**Going through crystals that contain cadmium to hit a chosen band gap**

Goal: find, among 13 crystals that contain cadmium, a crystal with a band gap of 1.268 eV, within 0.100 eV. We run r2SCAN in VASP on one candidate at a time. For the structures, we started from ones relaxed with LDA.

Here's the mean atomic mass of each candidate, which we already know:

| candidate | mean atomic mass (u) |
|---|---|
| ZnCd2Hg3Te6 (Cm) | 138.13 |
| CdSb (Pbca) | 117.09 |
| CdSiBi2 (P3m1) | 139.61 |
| Sc2CdS4 (Ama2) | 47.22 |
| Cd2SeS (Pmn2_1) | 83.96 |
| Mg6ZnCdO8 (Cmmm) | 28.23 |
| CdNi (WC type) | 85.55 |
| MgV2CdO7 (C2) | 31.87 |
| In2CdGeO6 (P-6m2) | 51.07 |
| Cd4SnTe2S3 (I4mm) | 91.97 |
| LiCdAu2Pt4 (Pmmm) | 161.70 |
| VCd2AsO7 (Cm) | 42.06 |
| ZrTiCd2S2O4 (I4mm) | 49.20 |

For crystals that contain cadmium, a higher mean atomic mass has mostly gone with a smaller band gap in earlier results, so that's a useful guide here.

The first candidate is MgV2CdO7, which gives 3.054 eV. The value being too high, the search turns to CdNi, which has a higher mean atomic mass (85.55 u). Its calculated value is 0.000 eV. From a straight line through the last two results, the target sits at about 63.26 u in mean atomic mass. Nearest of the remaining candidates is In2CdGeO6 (51.07 u), which gives 0.000 eV. Since the result is below the target, we pick Sc2CdS4 with its lower mean atomic mass of 47.22 u. That gives 2.140 eV. Since the result is above the target, we pick ZrTiCd2S2O4 with its higher mean atomic mass of 49.20 u. That gives 1.288 eV. This one meets the target of 1.268 eV within the tolerance, which makes it the crystal we were after.